Screening crystals of space group P6_3/mmc for a target effective hole mass

This section searches 10 crystals of space group P6_3/mmc for one with an effective hole mass of 0.242 mₑ, within 0.030 mₑ, calculating one candidate at a time with PBE+D3(BJ) in GPAW 26.7.0. From earlier calculations, the band gap of every candidate is already known, as listed below.

| candidate | band gap (eV) |
|---|---|
| Na3Sb | 0.58 |
| AlInO3 | 2.31 |
| LuAlO3 | 3.47 |
| NaS | 1.26 |
| WMo3S8 | 0.76 |
| LiO | 2.19 |
| WS2 | 0.87 |
| MoSe2 | 0.72 |
| MoS2 | 0.76 |
| WSe2 | 0.85 |

Guiding the choice is a trend seen in earlier results for crystals of space group P6_3/mmc: a larger band gap mostly goes with a larger effective hole mass.

The search begins with WSe2, which gives 0.821 mₑ. With the value above the target, Na3Sb is tried next for its smaller band gap of 0.58 eV. The result is 0.232 mₑ. With this crystal found, the search is complete after two runs.